Matching a prescribed effective electron mass within a set of crystals of three elements

Using VASP with r2SCAN, I determine which of 8 crystals of three elements has an effective electron mass of 0.37 mₑ, to within 0.02 mₑ, by calculating one candidate after another.

Earlier calculations give the following band gap for the candidates.

```json
[
  {"candidate": "In5As2P3 (Cm)", "band gap (eV)": 0.6},
  {"candidate": "ScTaO4 (I-4m2)", "band gap (eV)": 3.2},
  {"candidate": "Cd3HgS4 (Cm)", "band gap (eV)": 1.1},
  {"candidate": "ZnSiN2 (R-3m)", "band gap (eV)": 2.9},
  {"candidate": "NaLiSe2 (P6_3/mmc)", "band gap (eV)": 0.8},
  {"candidate": "Sc2Si2O7 (Fd-3m)", "band gap (eV)": 4.3},
  {"candidate": "Cd6Te5S (P-4m2)", "band gap (eV)": 1.1},
  {"candidate": "AlBP2 (P-4m2)", "band gap (eV)": 0.9}
]
```

Among crystals of three elements, a larger band gap has mostly gone with a larger effective electron mass in earlier results. I let this guide my choice.

I start with AlBP2. Its effective electron mass comes out as 0.44 mₑ.

The last value is too high. I continue with NaLiSe2, whose band gap of 0.8 eV is smaller, and get 0.37 mₑ.

With this crystal the target is met, and I end the search after two runs.